At which biaxial strain in its plane does the band gap of CdI2 (single layer) come to 2.568 eV, within 0.007 eV? Calculations with PBEsol in Quantum ESPRESSO answer this. Only the settings 0, +1, +2 and +4 % can be run.

Starting at 0 %, the calculation gives 2.433 eV. Result of the first run, made at an extreme setting: too low. This leaves settings on one side only. +2 % is run next and gives 2.515 eV.

From a straight line through the two latest results, the target falls at roughly +3.3 %. The closest available setting is +4 %. It yields 2.572 eV. The target of 2.568 eV is met within tolerance, and the search stops here.